Using PBEsol in VASP, we look for the share of N replaced by C that brings the lattice parameter a of ZrHf2TiN4 (Pmmm) to 3.186 Å, within 0.002 Å. The set of allowed settings is limited to 0, 6.25, 12.5 and 25 %.

The first run, at 6.25 %, gives 3.149 Å. This is too low, and a single run does not show which way to go. So a second run is made at 0 %. It gives 3.142 Å. Since the last step went the wrong way, the next run is at 25 %, on the other side. The result is 3.185 Å. This meets the tolerance, and the search finishes.